Ionisation energy of AlGaO3 (R-3) and the thickness of a film with (0001) faces required for a given value

The task is to find the thickness of a film with (0001) faces at which AlGaO3 (R-3) has an ionisation energy of 6.619 eV, to within 0.002 eV. The answer is sought through WC calculations in SIESTA. The calculations start from structures relaxed beforehand with PBE. Runs can be performed only at 4.5, 8.9, 13.4 and 17.9 Å.

The search begins at 13.4 Å, which gives 6.625 eV. The value exceeds the target. As one run does not reveal the direction, 17.9 Å is tried next, giving 6.629 eV.

The last step went the wrong way, so the next run is at 4.5 Å, on the other side. It gives 6.006 eV. Since the results at 4.5 Å and 13.4 Å bracket the target, 8.9 Å, which lies between the two, is tried next and gives 6.620 eV. The result meets the target within the tolerance, and the search stops here, after four runs.